Which of 14 point defects in crystals that contain aluminium has a defect formation energy of 4.68 eV, within 0.30 eV? To answer this, the defect formation energy is calculated candidate by candidate at the MACE-MPA-0 level using MACE 0.3.16.

The candidates are listed below together with their maximum shift of a host atom, as obtained in earlier calculations.

| candidate | crystal structure | defect | max. shift of a host atom (Å) |
|---|---|---|---|
| Ga3AlN4 | Amm2 | Al vacancy, cell of 31 atoms | 0.269 |
| TiTa2NbAl12 | Pmmm | Ta-on-Al antisite (site 6 of 6), cell of 32 atoms | 0.036 |
| GaAlSb2 | P3m1 | Sb vacancy (next to 1 Al and 3 Ga), cell of 35 atoms | 0.663 |
| Al4CuRu | P4/mmm | Ru-on-Al antisite, cell of 24 atoms | 0.187 |
| AlGaIn2Sb4 | Pm | Sb interstitial, cell of 33 atoms | 1.989 |
| Al2CoAg | P4/mmm | Al-on-Co antisite, −2.4% biaxial strain in the (001) plane, cell of 32 atoms | 0.135 |
| ScAl3In2N6 | P3m1 | Al vacancy (site 1 of 3), cell of 35 atoms | 0.451 |
| BaAlAgH6 | F-43m | Ag vacancy, cell of 35 atoms | 0.128 |
| Sr5Al9 | R-3m | Sr vacancy (18-fold site), cell of 27 atoms | 0.226 |
| AlGaO3 | Cm | O vacancy (next to 1 Al and 3 Ga), cell of 29 atoms | 0.420 |
| AlGa3GeO8 | Cm | O vacancy (site 4 of 8), cell of 25 atoms | 0.397 |
| Al2SbAs | R3m | Sb vacancy, cell of 27 atoms | 0.663 |
| Al4NiRhRu2 | Pmm2 | Rh vacancy, cell of 31 atoms | 0.080 |
| Mg2Al3GaO8 | Cm | O vacancy (site 2 of 8), cell of 27 atoms | 0.990 |

For point defects in crystals that contain aluminium, earlier data suggest that the defect formation energy is mostly higher where the maximum shift of a host atom is larger, which is used to direct the search. The Al-on-Co antisite in Al2CoAg is calculated first and gives 1.75 eV. Since the result lies below the target, the next candidate should have a larger maximum shift of a host atom. The choice is the Sb vacancy in GaAlSb2 (0.663 Å), giving 2.74 eV. As this falls short of the target, a crystal with a larger maximum shift of a host atom is chosen next: the O vacancy in Mg2Al3GaO8, with 0.990 Å, which gives 4.78 eV. This crystal therefore meets the criterion of 4.68 eV, and the search concludes after three runs.